Determination of the pressure required for a target change in volume per atom in AlNi2W (Heusler)

For AlNi2W (Heusler), the pressure required to bring the change in volume per atom to -6.314 %, within 0.200 %, was established by a series of PBE calculations with GPAW. The search is limited to the values 4, 8, 12 and 16 GPa, at which calculations can be performed.

A first run at 8 GPa gave -3.411 %.

A second run at 16 GPa was made to determine the direction, since the first value was too high. It yielded -6.286 %.

Agreement within the tolerance was thereby reached after two runs, and the search was ended.